Adjustment of share of Te replaced by Se to reach a target transverse speed of sound in NaSc2AgTe4 (P4/mmm)

Calculations with PET-MAD-S 1.6 in UPET are used to find the share of Te replaced by Se at which the transverse speed of sound of NaSc2AgTe4 (P4/mmm) comes to 2.465 km/s, to within 0.030 km/s. Calculations are available only at 25, 50, 75 and 100 %.

A first calculation at 25 % yields 2.270 km/s.

A value that is too low at the very edge of the range leaves only one direction open. Accordingly, 50 % is tried next, with a result of 2.448 km/s.

With this result inside the tolerance, the search is complete after two runs.